Here we search for the biaxial strain in the (0001) plane that gives Ge7Sn (P3m1) a density of 5.29 g/cm³, within 0.01 g/cm³. Each run is a calculation with PET-OMAD-S in UPET. We can only run the calculations at the following settings: 0, +1, +2 and +3 %. Values in between are not available.

For a start, we try 0 %, which gives 5.37 g/cm³. So far the value is too high. Here some physics helps: stretching a crystal usually lowers its density. Following that, we try +1 % and get 5.29 g/cm³. This falls within the tolerance, so the search is finished.